# Searching crystals of space group Pmmm for a crystal with a given Young's modulus

Which of 12 crystals of space group Pmmm has a Young's modulus of 89.6 GPa, within 8.0 GPa? We calculate the Young's modulus one candidate at a time with MACE-MPA-0 in MACE 0.3.16.

Earlier calculations give the mean nearest-neighbour distance for each candidate, as the table lists.

<table>
<tr><th>candidate</th><th>mean nearest-neighbour distance (Å)</th></tr>
<tr><td>Y2PBrCl2</td><td>2.757</td></tr>
<tr><td>TiGeO4</td><td>1.927</td></tr>
<tr><td>Al8CoNi7</td><td>2.489</td></tr>
<tr><td>AlCu2Au</td><td>2.597</td></tr>
<tr><td>TaGaNi3Cu3</td><td>2.545</td></tr>
<tr><td>FeCoNi2Pd2Pt2</td><td>2.654</td></tr>
<tr><td>MnFe2Ni2Pt3</td><td>2.647</td></tr>
<tr><td>Nb3Al5</td><td>2.758</td></tr>
<tr><td>Ti2AlCu</td><td>2.726</td></tr>
<tr><td>Ca3GeSe4</td><td>2.930</td></tr>
<tr><td>ZrTaSi2</td><td>2.656</td></tr>
<tr><td>V4CN3</td><td>2.033</td></tr>
</table>

The search relies on earlier results for crystals of space group Pmmm, in which a larger mean nearest-neighbour distance mostly comes with a lower Young's modulus.

The search begins with TiGeO4. Its Young's modulus is 266.8 GPa.

The result is too high, so we move to a crystal with a larger mean nearest-neighbour distance: AlCu2Au, with 2.597 Å. It gives 91.0 GPa.

With this result the crystal matches 89.6 GPa, and the search stops after two runs.